Which pressure gives ZrH2 (I4/mmm) the required maximum zone-centre phonon frequency without LO shift

We search for the pressure that brings the maximum zone-centre phonon frequency without LO shift of ZrH2 (I4/mmm) to 1405.62 cm⁻¹ within 5.00 cm⁻¹, using PBEsol in VASP 6.6.1. The available runs cover 0, 5, 10 and 15 GPa and no settings in between.

The first run, at 0 GPa, gives 1303.19 cm⁻¹. Because the first run sits at an end of the range and falls short, the search continues on the one remaining side. Setting 5 GPa follows and yields 1342.18 cm⁻¹. A linear estimate from the last two results points to roughly 13.1 GPa, so the next run goes to 15 GPa, the closest available setting, and returns 1407.01 cm⁻¹. That meets the target of 1405.62 cm⁻¹ within the tolerance, and the search stops.